## Crystals of space group I-42m with a chosen mean nearest-neighbour distance

Target: a mean nearest-neighbour distance of 2.673 Å, within 0.020 Å. Candidates: 9 crystals of space group I-42m. Method: r2SCAN in the unnamed code, one calculation at a time.

Candidates and their known mean atomic mass:

```
candidate	mean atomic mass (u)
Cu2ZnSnSe4	78.38
HfCo4Ge6	77.27
SrCaSn2O6	46.11
In4CN2O	64.41
MgCu2SnS4	49.79
KMg2GaS4	35.71
BeAl2SiP4	26.87
CaRu4Sn6	105.15
InCd2AgSe4	95.42
```

Among crystals of space group I-42m, earlier results link the two properties. When the mean atomic mass is higher, the mean nearest-neighbour distance is mostly larger. The choice follows this. SrCaSn2O6 is calculated first. It gives 2.142 Å. Too low. Next comes a crystal with a higher mean atomic mass, CaRu4Sn6 (105.15 u). Result: 2.661 Å. CaRu4Sn6 gives 2.661 Å. This meets the target of 2.673 Å. The search took two runs.